Which of 11 crystals that contain gallium has a formation energy of −0.540 eV/atom within 0.050 eV/atom? Formation energy is calculated one candidate at a time with MACE-MPA-0 in MACE. Each candidate's mean nearest-neighbour distance is already known from earlier calculations:

```
candidate,structure,mean nearest-neighbour distance (Å)
GaAlP2,F-43m,2.3796
AlGa2SbAs2,I-4m2,2.5213
GaAlN2,F-43m,1.9181
AlGaInSbAs2,C2,2.5605
Sc5GaN6,P-3m1,2.2222
Ga3InAsN3,Amm2,2.0448
GaIn4Sb3As2,R3m,2.7185
Ga2InSb3,R3,2.7101
Sc2AlGaN4,P3m1,1.9858
GaIn3Sb3P,Pm,2.6503
SrEuGa8,C2/m,2.7351
```

Among crystals that contain gallium, those with a larger mean nearest-neighbour distance have mostly had a higher formation energy in earlier results, which guides the search. Candidate 1 is Sc5GaN6, with a formation energy of −1.640 eV/atom. Since the result falls short, the next pick has a larger mean nearest-neighbour distance: SrEuGa8 at 2.7351 Å, yielding −0.444 eV/atom. Linear estimate: mean nearest-neighbour distance of about 2.6939 Å. Closest remaining candidate Ga2InSb3 (2.7101 Å) gives −0.143 eV/atom. Against the rule of thumb, the result for Ga2InSb3 moved away from the target. Mean nearest-neighbour distance alone does not decide it. Search continues. Being too high, the value called for a crystal with a smaller mean nearest-neighbour distance. AlGa2SbAs2, at 2.5213 Å, was chosen and gave −0.313 eV/atom. Above the target, so a smaller mean nearest-neighbour distance is tried next. GaAlP2, at 2.3796 Å, gives −0.528 eV/atom. Close enough to −0.540 eV/atom, so this is the crystal sought.